At which share of Sb replaced by P does the mean nearest-neighbour distance of In4Sb3As (P-43m) reach 2.59 Å, within 0.01 Å? Calculations with PET-OMat-S in UPET 0.3.1 answer this. Only a discrete set of settings can be examined here, namely 0, 33.3, 66.7 and 100 %.

A first calculation at 33.3 % yields 2.70 Å. That lies above the target, but from one point we cannot yet tell the direction. A second run at 0 % gives 2.78 Å.

Drawing a straight line through the last two results, we expect the target at about 79 %. The closest setting we can use is 66.7 %. It gives 2.65 Å. A linear estimate from the last two runs places the target near 97 %. We take the nearest available setting, 100 %, and obtain 2.60 Å. The target of 2.59 Å is thus met within the tolerance, and the search ends.